The question was at which pressure the volume per atom of Al6AsP5 (P-4m2) reaches 20.544 Å³, within 0.050 Å³. It was answered by calculations with PET-OMat-S in UPET. No runs can be made at settings other than 0, 1, 2, 3 and 4 GPa.

At 0 GPa, the first run gave 21.301 Å³.

So far the value is too high. The next setting, 1 GPa, was picked on the side indicated by the fact that pressure lowers the volume per atom, and it gave 21.042 Å³.

The last two runs, joined by a straight line, reach the target at about 2.9 GPa. The run at 3 GPa, the nearest available setting, gave 20.567 Å³.

This lies within the tolerance, and the search was stopped after three runs.